Finding the pressure that gives AlCu (CsCl type) the wanted mean nearest-neighbour distance

We seek the pressure at which AlCu (CsCl type) attains a mean nearest-neighbour distance of 2.557 Å to within 0.003 Å, determining it through PBE calculations in GPAW. In practice this question can only be addressed at 0, 2, 4, 6 and 8 GPa, since these are the only settings at which runs are possible.

Starting at 4 GPa, one obtains 2.568 Å. The result so far was too high, and since pressure usually brings the atoms closer together, the next run used 6 GPa, which gave 2.556 Å.

Since this meets the target of 2.557 Å within the tolerance, the search ended here, having required two runs in all. Interpolated between the runs, the setting for a value of precisely 2.557 Å is about 5.83 GPa.